The task is to find, among 10 crystals of four elements, a crystal with a static permittivity of 47.98, give or take 2.00. We compute the candidates one by one with LDA in Quantum ESPRESSO.

For each candidate, the band gap is known from earlier calculations:

| candidate | band gap (eV) |
|---|---|
| SrLi2GeS4 (I-42m) | 1.8 |
| Mg2SiGeO6 (R3) | 5.0 |
| BaCaCl2F2 (P4mm) | 4.7 |
| Be3CdSe3S (R3m) | 2.5 |
| BaLiTeF (P4/nmm) | 2.5 |
| Al3GaIn2N6 (P3m1) | 1.8 |
| YScInN3 (Imm2) | 1.1 |
| SrCaBrN (P2/m) | 1.8 |
| Ba2TiSnO6 (Fm-3m) | 3.2 |
| Sc2AlInN4 (P2/m) | 1.3 |

Earlier results for crystals of four elements show that a larger band gap mostly goes with a lower static permittivity. This guides the choice.

For Mg2SiGeO6, the first candidate, the static permittivity is 9.91. Below target. SrLi2GeS4 has a smaller band gap, 1.8 eV, and gives 9.52. Against the rule of thumb, SrLi2GeS4 moves away from the target. The band gap is not all that matters. Since the result is too low, the next candidate has a smaller band gap: YScInN3, at 1.1 eV, giving 51.17. A straight line through the last two results puts the target at a band gap of about 1.2 eV. Of the remaining crystals, Sc2AlInN4 comes nearest (1.3 eV). It gives 47.66. The result meets the target of 47.98, so this is our crystal.